Goal: a volume per atom of 35.118 Å³ for InTe (P-6m2), within 0.060 Å³, by choosing the biaxial strain in the (0001) plane. Method: PBE+D3(BJ), run in GPAW 26.7.0. Only the settings -1.5, -0.75, 0, +0.75 and +1.5 % are open to us.

The search starts at −1.5 %, which gives 34.119 Å³.

At this point the value is too low. A known fact helps here: stretching a crystal usually gives it more volume. It points the search toward 0 %. The value for 0 % is 34.780 Å³.

A straight line through the last two runs reaches the target at about +0.77 %. The nearest available setting is +0.75 %. It gives 35.095 Å³.

The result is close enough to 35.118 Å³. The search is complete after three runs.